## Searching crystals of space group R-3m for a given longitudinal speed of sound

To find which of 13 crystals of space group R-3m reaches a longitudinal speed of sound of 3.34 km/s (within 0.20 km/s), I calculated candidates one after the other using PET-OMat-S in UPET. I have listed the mean nearest-neighbour distance for every candidate below, as known from earlier calculations.

| candidate | mean nearest-neighbour distance (Å) |
|---|---|
| TaNb3C4 | 2.24 |
| Al7Ag | 2.82 |
| Ta2Mo3 | 2.75 |
| GeSn4Te5 | 3.15 |
| ZrNb3N4 | 2.24 |
| ZnPbTe2 | 3.01 |
| ZrAg | 3.02 |
| Nb2Cr3Mo | 2.64 |
| Sc4InN5 | 2.27 |
| Hf2Ni3S2 | 2.35 |
| ScAlN2 | 2.13 |
| TiWSi2 | 2.52 |
| SrCoF6 | 1.92 |

Earlier results for crystals of space group R-3m show that those with a larger mean nearest-neighbour distance mostly have a lower longitudinal speed of sound, so I used that to guide the choice. Starting with Ta2Mo3, I got a longitudinal speed of sound of 5.19 km/s. Since the result was too high, I moved to a crystal with a larger mean nearest-neighbour distance, GeSn4Te5 (3.15 Å), and got 3.32 km/s. This one fits, and the search ended after two runs.